The aim is to find the biaxial strain in the (100) plane that gives TaPb2BiO6 (Amm2) a volume per atom of 16.6 Å³, within 0.1 Å³. This is worked out with a series of calculations using PBEsol in VASP. Only -3, -1.5, 0, +1.5 and +3 % are available as settings for the runs.

A first calculation at +3 % yields 17.3 Å³. With the current value too high, we can use a simple physical fact. Stretching a crystal usually gives it more volume. Following this, the search moves to +1.5 % and obtains 17.0 Å³. The last two runs, joined by a straight line, reach the target at roughly −0.5 %. So the next run is at 0 %, the nearest setting available, giving 16.6 Å³. With this result inside the tolerance, the search is complete after three runs.